# Searching crystals of space group Cm for a wanted minimum direct gap

Calculations with revPBE in SIESTA 5.4.2, one candidate at a time, should find which of 10 crystals of space group Cm has a minimum direct gap of 2.6 eV within 0.1 eV. PBEsol provides the relaxed crystal structures that these calculations start from. The known mean atomic mass of all candidates appears in the following table.

```
candidate  mean atomic mass (u)
In2SiGeO7                 40.21
Al2SiGeO7                 24.24
Ga2SiGeO7                 32.01
YSc2AlN4                  32.73
ScAl4InN6                 29.31
Y2Sc2InN5                 45.26
Ga4InBN6                  40.71
Y2SiGeO7                  35.50
Y2Sc2GaN5                 40.75
AlIn2N3                   49.77
```

The choice follows a trend from earlier results for crystals of space group Cm: those with a higher mean atomic mass mostly have a smaller minimum direct gap.

A first calculation for Y2Sc2InN5 yields 1.5 eV. The result lies below the target. We therefore turn to In2SiGeO7, whose mean atomic mass of 40.21 u is lower, and obtain 2.6 eV. With this result, the search has found the crystal it needs.